The question here is which of 16 crystals that contain bismuth has a formation energy of -0.6069 eV/atom, to within 0.0800 eV/atom. We calculate the formation energy for one candidate at a time with SevenNet-0 in SevenNet.

We already have the mean nearest-neighbour distances of all the candidates from earlier work:

| candidate | structure | mean nearest-neighbour distance (Å) |
|---|---|---|
| Ca8BiSb3O2 | Amm2 | 2.7044 |
| Sr2Ca2Bi2O | Imm2 | 2.8321 |
| Sr2TiBiO6 | P4/mmm | 2.1909 |
| ScAlBi2O6 | P-6m2 | 2.0644 |
| CsBiF6 | R-3 | 2.1969 |
| Bi2Sb2Te3Se3 | Pm | 2.9030 |
| TiZnBi2O6 | P4mm | 1.9833 |
| NbPb2BiO6 | Pmm2 | 2.0967 |
| Sc2NbPb4BiO12 | Pmm2 | 2.1052 |
| AlBi3O6 | Imm2 | 2.0929 |
| In2Ag3BiO6 | C2/m | 2.1486 |
| AuBiTe2 | P3m1 | 2.8893 |
| Sc2BiSbTe4Se2 | Pm | 2.8255 |
| Na2MnZnBi2 | P-4m2 | 3.0215 |
| LiGe2BiO6 | P4/mmm | 2.0374 |
| Sr4BiSb | I4mm | 3.3732 |

Previous results for crystals that contain bismuth point to a trend: a larger mean nearest-neighbour distance mostly comes with a higher formation energy. The search follows this trend.

We start with AuBiTe2, which gives -0.1454 eV/atom.

The result is too high. Choosing a smaller mean nearest-neighbour distance, we take Ca8BiSb3O2, whose mean nearest-neighbour distance is 2.7044 Å, and get -1.6174 eV/atom.

The last two results, taken on a straight line, reach the target at a mean nearest-neighbour distance of approximately 2.8313 Å. The candidate closest to this value is Sr2Ca2Bi2O (2.8321 Å), for which the result is -1.5026 eV/atom.

Outcome: no match. The mean nearest-neighbour distance being sought should lie between 2.8321 Å and 2.8893 Å, judging by the results and the rule behind the search, yet no untried candidate has a mean nearest-neighbour distance in that interval. The best we managed was -0.1454 eV/atom, for AuBiTe2.